### The pressure at which In3SbAsN (P3m1) reaches a given lattice parameter a

Target: a lattice parameter a of 4.0841 Å for In3SbAsN (P3m1), within 0.0030 Å. Variable: pressure. Method: PBEsol in the unnamed code. The set of possible settings is fixed. It consists of 0, 0.5, 1 and 1.5 GPa.

The search begins at 0 GPa, with a result of 4.1058 Å. Because pressure usually shortens the lattice parameters and the current value is too high, the next setting to try is 1 GPa. This yields 4.0785 Å. The target falls between the runs at 0 GPa and 1 GPa. Next: 0.5 GPa, with 4.0918 Å. The search ends without a match. The target 4.0841 Å falls between the results for 0.5 GPa and 1 GPa, two neighbouring settings. Neither lies within the tolerance. 1 GPa comes closest, at 4.0785 Å. Linear interpolation puts the target near 0.79 GPa.